**A wanted density among crystals that contain calcium**

The question is which of 10 crystals that contain calcium comes within 0.10 g/cm³ of a density of 4.96 g/cm³. Calculations with PET-MAD-S 1.6 in UPET 0.3.1 check one candidate at a time.

The mean atomic mass of each candidate, known beforehand, appears below.

| candidate | structure | mean atomic mass (u) |
|---|---|---|
| CaInAs | P6_3/mmc | 77 |
| CaPbF4 | P4/mmm | 54 |
| CaAuBi | half-Heusler | 149 |
| CaAl4PbSe8 | P422 | 70 |
| CaZr3Pb2O9 | P4mm | 58 |
| CaMg2Bi2 | P-3m1 | 101 |
| CaGa2 | I4_1/amd | 60 |
| Ca2PF | P-3m1 | 33 |
| CaAl2Ge2 | P-3m1 | 48 |
| CaCd2Sb2 | P-3m1 | 102 |

Earlier results for crystals that contain calcium show a trend: the mean atomic masses and densities mostly rise together. This trend steers the choice of the next candidate.

For CaMg2Bi2, the first candidate, the calculation gives 5.53 g/cm³. Since the value is too high, we choose CaAl4PbSe8, whose mean atomic mass is lower at 70 u. Its result is 4.52 g/cm³. The linear estimate from the last two results is a mean atomic mass of about 84 u. The nearest remaining candidate is CaInAs, at 77 u, which gives 4.99 g/cm³. The value falls within the tolerance, which makes this the crystal the search looks for.